Goal: a density of 3.2 g/cm³, within 0.1 g/cm³. Candidates: 9 crystals that contain beryllium. Method: PBE in VASP, one candidate per run. Known in advance: the mean atomic mass of each candidate. Here it is:

```
candidate	structure	mean atomic mass (u)
Li3NbBe2P4	P-4m2	25.6
BeMo	zinc blende	52.5
BeSb	P4/mmm	65.4
CsBe3	Cu3Au type	40.0
ZnBe4Se	P3m1	30.1
Be2SbP3	P-3m1	38.8
BeTe2	I4_1/amd	88.1
BeTe6	R-3	110.7
BeSb	P4mm	65.4
```

Earlier results for crystals that contain beryllium show that a higher mean atomic mass mostly goes with a higher density. This guides the choice.

1. The first candidate is BeMo. Its density comes out at 5.5 g/cm³.
2. This is too high. So the next crystal should have a lower mean atomic mass. We take Li3NbBe2P4, with mean atomic mass 25.6 u. It gives 2.9 g/cm³.
3. A straight line through the last two results reaches the target at a mean atomic mass near 28.7 u. The closest candidate still left is ZnBe4Se (30.1 u), which gives 3.5 g/cm³.

Result: no match. By the search rule and the data so far, the mean atomic mass should lie between 25.6 u and 30.1 u. The remaining candidates all fall outside this range. Closest result: ZnBe4Se, with 3.5 g/cm³.